## Selection among elemental crystals by Fermi velocity

Target: Fermi velocity = 7.2 ×10⁵ m/s ± 0.5 ×10⁵ m/s. Candidates: 13 elemental crystals. Method: PBE+D4 in VASP 6.6.1, one candidate per run.

Known mean nearest-neighbour distance of the candidates (earlier calculations):

| candidate | mean nearest-neighbour distance (Å) |
|---|---|
| Cs (bcc) | 5.252 |
| Ca (fcc) | 3.888 |
| Al (fcc) | 2.818 |
| Au (fcc) | 2.903 |
| K (bcc) | 4.507 |
| Sr (bcc) | 4.068 |
| Ca (I4/mmm) | 3.754 |
| In (I4/mmm) | 3.300 |
| La (I4/mmm) | 3.596 |
| Rb (bcc) | 4.828 |
| S (R-3m) | 2.544 |
| S (Pm-3m) | 2.545 |
| Na (bcc) | 3.613 |

The choice is guided by earlier results for elemental crystals, in which a larger mean nearest-neighbour distance was mostly accompanied by a lower Fermi velocity. Na is calculated first. Its Fermi velocity is 10.7 ×10⁵ m/s. The value is above the target, which calls for a larger mean nearest-neighbour distance. K, at 4.507 Å, gives 8.5 ×10⁵ m/s. From a straight line through the two latest results, the mean nearest-neighbour distance sought is about 5.035 Å, so Rb, whose mean nearest-neighbour distance of 4.828 Å is nearest among those remaining, is calculated next. It gives 7.4 ×10⁵ m/s. The tolerance is met, and this crystal is the one looked for. The search took three runs.